## Tuning of Be2C (Fm-3m) toward a target width of the top valence band by means of the pressure

The question addressed here is which pressure yields a width of the top valence band of 6.25 eV for Be2C (Fm-3m), within 0.02 eV. It is answered by PBE calculations in the unnamed plane-wave code. The set of settings for which runs are possible is limited to -2, -1, 0, 0.9, 2.1, 4.5, 9, 15 and 22.5 GPa.

The search is started at -2 GPa, which yields 5.87 eV.

A value that was too low was obtained at the extreme setting used first, so that only one side of the range was left to be searched. The calculation with -1 GPa gave 5.88 eV.

Since the last step was in the right direction but insufficient, the setting is moved on to 0 GPa, giving 5.90 eV.

A straight line through the last two results reaches the target at about 17.50 GPa. The nearest available setting, 15 GPa, gives 6.15 eV.

Assuming a linear dependence between the last two points, the target would be reached at about 21.00 GPa. At 22.5 GPa, the nearest setting available, 6.26 eV is obtained.

The result therefore agrees with the target of 6.25 eV within the tolerance, so no further runs were made. In total, five runs were required.